Using PET-MAD-S 1.6 in UPET, the pressure was adjusted from run to run to bring the lattice parameter a of ZnTe (zinc blende) to 6.015 Å, within 0.007 Å. The available settings are limited to 0, 1, 2, 3 and 4 GPa.

Starting at 0 GPa, the value obtained is 6.111 Å. The current value is too high, and pressure usually shortens the lattice parameters. The search therefore continued with 1 GPa, which produced 6.070 Å. Drawing a straight line through the last two results puts the target near 2.3 GPa. At 2 GPa, the nearest setting available, the value is 6.033 Å. The change was in the right sense but insufficient, so 3 GPa is tried, with a result of 5.998 Å. The search closes with no setting found. 3 GPa gives the closest result, 5.998 Å, and is one of the two neighbouring settings 2 GPa and 3 GPa whose results bracket 6.015 Å. Joining those results with a straight line gives about 2.5 GPa for the target.